Finding the biaxial strain in the (001) plane that gives Mg2Zn3CdO6 (Pmmm) a target mean nearest-neighbour distance

This page tracks a search for the biaxial strain in the (001) plane that brings the mean nearest-neighbour distance of Mg2Zn3CdO6 (Pmmm) to 2.103 Å within 0.001 Å, with each run done in VASP at the r2SCAN level. The calculations can only be carried out at -1.6, -0.8, 0, +0.8 and +1.6 %, so the answer has to come from among these settings.

A first run at 0 % comes out at 2.116 Å.

Our current value is too high. Physics points the way here: stretching a crystal usually moves its atoms apart. Following that, we moved to −0.8 % and obtained 2.110 Å.

From a straight line through the previous two points, the target should lie at roughly −1.73 %. Running at the nearest setting, −1.6 %, gives 2.103 Å.

The result is within the tolerance, which completes the search after three runs.